## Target effective electron mass across crystals that contain indium

This search looks for an effective electron mass of 1.9 mₑ, within 0.1 mₑ, among 12 crystals that contain indium, calculating one candidate at a time with PBEsol in VASP 6.6.1. The table lists the minimum direct gap for each candidate, taken from earlier calculations.

```
candidate       structure  minimum direct gap (eV)
InSbO4             P3_121                      1.7
Cs3RbLi2In2F12        R3m                      5.4
AlGaIn4P6            P3m1                      0.6
Al2GaIn2Sb5            C2                      0.4
Al2InBiP2              Cm                      0.4
Zn2Al3InSe8            C2                      1.7
ScGaIn2N4            C2/m                      1.3
InAsOF5              C2/m                      1.6
NbInGe2O6          P4/mmm                      1.6
LaSc4InN6            C2/m                      1.4
YTaNbInO8              P2                      3.5
HfIn2GeO7              Cm                      2.5
```

In earlier results for crystals that contain indium, those with a larger minimum direct gap mostly have a larger effective electron mass. The choice of candidate follows this trend.

1. First calculated is InAsOF5: 0.5 mₑ.
2. The value falls short of the target, which points to a larger minimum direct gap. YTaNbInO8, with 3.5 eV, gives 1.9 mₑ.

This crystal fits the target, and no further candidates are needed.